# Search over biaxial strain in its plane for a chosen maximum zone-centre phonon frequency without LO shift of C (single layer)

For C (single layer), the biaxial strain in its plane is varied until the maximum zone-centre phonon frequency without LO shift reaches 1490 cm⁻¹ within 10 cm⁻¹. All runs use PBE in VASP 6.6.1. Runs are available only at the following settings: -1.2, 0, +1.2 and +2.4 %.

A first calculation at 0 % gives 1560 cm⁻¹. With one result too high and no direction known, the next run goes to +1.2 %. It gives 1492 cm⁻¹. This is within the tolerance of the target, and the search ends after two runs.